The question addressed here is what strain along [001] under uniaxial stress gives RuOsAs4 (P2/m) a uniaxial stress of −5.04 GPa, to within 0.50 GPa. Each step is a calculation with PET-MAD-S 1.6, carried out in UPET 0.3.1. The available settings are limited to -1.5, -0.75, +0.75 and +1.5 %.

Run 1 is at +1.5 % and gives 4.99 GPa. The current value is too high, and more stretching needs more tensile stress. The search therefore continued with −0.75 %, which produced −2.52 GPa.

On a straight-line estimate the target falls at about −1.50 %, so the next run is at the nearest setting, −1.5 %. It gives −5.19 GPa. As this is close enough to the target of −5.04 GPa, no further runs were needed.